## The share of Si replaced by Ti required for a target density in HfSiC2 (P3m1)

To locate the share of Si replaced by Ti that brings the density of HfSiC2 (P3m1) to 7.934 g/cm³ (tolerance 0.020 g/cm³), we carried out a series of LDA calculations with GPAW. Calculations are available only at the following settings: 0, 33.3, 66.7 and 100 %.

The search started at 100 % with a result of 8.003 g/cm³.

The first run used the extreme setting and returned a value that was too high. This left settings on a single side of it, of which 66.7 % was tried next. The result was 7.929 g/cm³. With the target of 7.934 g/cm³ reproduced within the tolerance, the search is complete.